**Target band gap of NaF (rock salt): search over the pressure**

This search seeks the pressure for which the band gap of NaF (rock salt) equals 5.96 eV within 0.05 eV. All runs are PBEsol calculations in the unnamed plane-wave code. Only the settings -2, -1, 0, 0.3, 0.7, 1.5, 3, 5, 7.5 and 10 GPa are available for calculation.

The search starts at 0.7 GPa, which gives 6.27 eV. This value is too high. One run does not show which way to move, so a second run is made at 5 GPa. It gives 6.67 eV. From a straight line through the last two results, the target lies at about -2.63 GPa. The next run is at -2 GPa and gives 5.97 eV. The deviation from 5.96 eV is within the tolerance. In total, the search took three runs.